The question addressed was at what biaxial strain in the (110) plane the net spin moment per atom of Ni3Pt (Cu3Au type) would be 0.440 μB, with a tolerance of 0.004 μB. It was answered by a series of LDA calculations in VASP. The calculations were restricted to -2, -1, 0, +1 and +2 %, and no other settings were available.

The first run, at +2 %, gave 0.499 μB. Because the opening run sat at an extreme of the range and its result exceeded the target, the search continued from the one side left open. Setting +1 % was tried next and yielded 0.483 μB. A linear estimate from the last two runs placed the target near -1.7 %. The run was made at the closest available setting, -2 %, and gave 0.410 μB. The last two results, joined by a straight line, pointed to roughly -0.8 %. Since -1 % was the nearest available setting, the run was made there, giving 0.438 μB. As this was within the tolerance, the search stopped at that point.